Here's a search for the biaxial strain in its plane at which SnTeSe (single layer) has a film height of 9.921 Å (tolerance 0.020 Å). All runs are rev-vdW-DF2, done in Quantum ESPRESSO 7.5. We can only run at 0, +1, +2 and +3 %, which means the closest match among those is the best we can report.

The first setting tried is 0 %, which gives 10.041 Å. Since the first run used an extreme setting and its value was too high, the search can only move one way from there. The next run, with +2 %, gave 9.844 Å. A straight line through the last two runs hits the target at about +1.2 %. The nearest setting available is +1 %, which gives 9.929 Å. This one is inside the tolerance, which ends the search.